The question considered here is which of 11 films that contain zinc has an electron affinity of 3.44 eV, within 0.08 eV. The electron affinity is calculated for one candidate at a time with r2SCAN+D4 in the unnamed code.

The table below gives, for each candidate, the band gap obtained in earlier calculations.

```
candidate          crystal structure    film  band gap (eV)
ZnBe3TeSe2S(010)                  Cm  11.4 Å           2.15
Mg2Zn3Te5(010)                   R3m   8.7 Å           2.73
ZnTe(110)                zinc blende  13.1 Å           2.19
SrZnO2(010)                     Pnma   6.6 Å           2.09
ZnCdO2(110)                   P4/mmm   9.0 Å           0.30
Zn2GaNO2(100)                 Cmc2_1   4.8 Å           2.05
Zn2Cd2SeS3(11-20)                R3m   8.0 Å           2.25
ZnCd3O4(010)                    C2/m   4.9 Å           0.24
MgZnO2(110)                   P4/mmm  17.0 Å           2.00
ZnHgO2(11-20)                   P3m1   6.8 Å           1.53
Mg3ZnO4(110)                  P4/mmm   6.3 Å           2.94
```

The choice follows a trend seen in earlier results for films that contain zinc, in which a larger band gap mostly goes with a smaller electron affinity.

Starting with ZnCdO2(110), one obtains an electron affinity of 4.35 eV. Being too high, this result points to a crystal with a larger band gap. The choice falls on ZnHgO2(11-20) (1.53 eV), which yields 4.82 eV. The result for ZnHgO2(11-20) moved away from the target, contrary to the rule of thumb. The band gap is therefore not the only factor, and the search continues. Since the value is too high, Mg3ZnO4(110) is calculated next, its band gap (2.94 eV) being larger. The result is 1.95 eV. Drawing a straight line through the last two points, one expects the target at a band gap of roughly 2.21 eV. ZnTe(110), with 2.19 eV, lies nearest to this and yields 3.20 eV. The last two results, joined by a straight line, suggest a band gap of about 2.05 eV. Among the candidates not yet calculated, Zn2GaNO2(100) (2.05 eV) is closest. It gives 3.49 eV. This crystal therefore meets the requirement, and the search ends.